## Finding the share of N replaced by C that gives Ta2N (P-31m) a chosen transverse speed of sound

At which share of N replaced by C does the transverse speed of sound of Ta2N (P-31m) come to 3.03 km/s, within 0.02 km/s? The following runs with PET-MAD-S 1.6 in UPET 0.3.1 settle this. Only the settings 0, 33.3, 66.7 and 100 % can be used for runs.

A first run at 33.3 % yields 2.81 km/s. The value is too low. With only one run we cannot tell the direction, so we try 100 % next and get 3.03 km/s. This meets the target within the tolerance, and the search is complete after two runs.